Which of 8 crystals of space group P-6m2 has a maximum instantaneous d-shell moment of 1.70 μB, within 0.08 μB, is examined here with PBEsol+DMFT in w2dynamics 1.1.5 on the bands of Quantum ESPRESSO 7.5, the maximum instantaneous d-shell moment being calculated for one candidate at a time. The geometries used here had been obtained beforehand by relaxation with PBEsol. DMFT describes the paramagnet at 600 K.

The following table lists the candidates together with their maximum lasting d-shell moment, taken from earlier calculations.

| candidate | max. lasting moment of a d shell (μB) |
|---|---|
| ZrTi | 0.16 |
| Fe3GePb2 | 1.42 |
| MnCN2 | 4.73 |
| V3N | 0.38 |
| FeCo4Ni3 | 2.04 |
| NiCu | 0.33 |
| FeCN2 | 3.69 |
| Ta3V2N5 | 0.05 |

Earlier results indicate that, within crystals of space group P-6m2, the maximum instantaneous d-shell moment mostly rises with the maximum lasting d-shell moment: those with a larger maximum lasting d-shell moment have a larger maximum instantaneous d-shell moment. The search was directed on this basis.

For V3N, the first crystal calculated, the maximum instantaneous d-shell moment comes out as 1.98 μB. This result is too high, so a crystal with a smaller maximum lasting d-shell moment is taken next: ZrTi, with a maximum lasting d-shell moment of 0.16 μB. It gives 1.67 μB. This crystal is therefore the one that was sought, and the search was concluded after two runs.